Finding a crystal with a given maximum instantaneous d-shell moment among crystals that contain chlorine

The task is to find, among 11 crystals that contain chlorine, a crystal with a maximum instantaneous d-shell moment of 2.961 μB. The tolerance is 0.100 μB. The calculations use PBEsol+DMFT in w2dynamics, one candidate at a time. The crystal structures had been relaxed beforehand with a different method, r2SCAN. The calculations assume a paramagnet at 600 K.

Earlier calculations give the maximum lasting d-shell moment of each candidate. The table lists them.

```
candidate      structure  max. lasting moment of a d shell (μB)
KNaMnCl6            P312                                    3.2
K2NiCl4           P4/mmm                                    1.8
HfTiCl6            Fm-3m                                    1.9
CaFeClO2            C2/m                                    4.7
SrNiCl6             R-3m                                    0.0
Ca2Fe2BrClO4          Cm                                    4.7
CsVCl3          P6_3/mmc                                    2.9
Ba2Fe2Se2Cl2O     I4/mmm                                    3.9
K2PdCl4           P4/mmm                                    0.0
KMnAgCl6            P312                                    3.2
KMnCuCl6            P312                                    4.1
```

Within crystals that contain chlorine, crystals with a larger maximum lasting d-shell moment mostly show a larger maximum instantaneous d-shell moment. This comes from earlier results. It guides which candidate we try.

We start with KNaMnCl6. The calculation gives 3.451 μB. This result is too high. A crystal with a smaller maximum lasting d-shell moment is tried next. That is HfTiCl6, with a maximum lasting d-shell moment of 1.9 μB. It gives 2.076 μB. A straight line through the last two results puts the target at a maximum lasting d-shell moment of about 2.7 μB. Among the remaining candidates, CsVCl3 comes nearest, at 2.9 μB. It gives 3.005 μB. The value meets the target of 2.961 μB. The search ends with this crystal.